**Finding the share of La replaced by Y that gives LaCd (CsCl type) the wanted lattice parameter a**

For LaCd (CsCl type), I look for the share of La replaced by Y that brings the lattice parameter a to 5.477 Å, with a tolerance of 0.010 Å. Each run is an r2SCAN calculation in VASP. For this question, I am limited to 0, 33.3, 66.7 and 100 %.

I start with a run at 100 % and obtain 5.283 Å. My first run used a setting at the end of the range, and its value came out too low. Only settings on one side remain, so I try 66.7 % next, which gives 5.389 Å. The linear estimate from the last two runs puts the target at about 39 %. The nearest setting I can use is 33.3 %, and there I get 5.482 Å. That is close enough to the target of 5.477 Å, and I stop after three runs.